We look for a crystal with a density of 6.495 g/cm³, allowing 0.200 g/cm³, among 12 crystals of space group I-42m. One candidate at a time is calculated with PET-OMAD-S in UPET.

The table below lists each candidate with its mean atomic mass, which is known in advance.

```
candidate   mean atomic mass (u)
Al4As3N                     43.3
VCu3Se4                     69.7
ZrHf2TiO8                   52.0
AlGa3P4                     45.0
VCu3S4                      46.2
Na3NbO8                     24.2
ZnCu2GeS4                   49.2
VCu3O4                      38.2
BaSrZr2O6                   50.3
Ag2HgSiTe4                 119.4
Ga4AsP3                     55.8
TaW14Mo                    178.2
```

To choose among the candidates, we use what earlier results for crystals of space group I-42m show: a higher mean atomic mass mostly comes with a higher density. The first candidate is Al4As3N, with a density of 3.812 g/cm³. The value is too low. A higher mean atomic mass should help, so VCu3Se4 (69.7 u) is next. Its result is 5.727 g/cm³. The result falls short, and the next choice is Ag2HgSiTe4, whose mean atomic mass of 119.4 u is higher. It yields 6.434 g/cm³. This crystal is the one that was looked for, so the search ends here.